## Adjusting the biaxial strain in the (010) plane to reach a target volume per atom in Zn2GeSnN4 (Pc)

Using PBE in VASP 6.6.1, I searched for the biaxial strain in the (010) plane at which the volume per atom of Zn2GeSnN4 (Pc) equals 12.663 Å³, within a tolerance of 0.010 Å³. Only the settings -1.5, -1, -0.5 and 0 % can be run, and no values in between.

The starting point was 0 %, where the result was 12.828 Å³.

With the result too high, I relied on the fact that stretching a crystal usually gives it more volume. That points towards -1 %, which gave 12.669 Å³.

The target is therefore reached at -1 %, where the value is 12.669 Å³. This required two runs.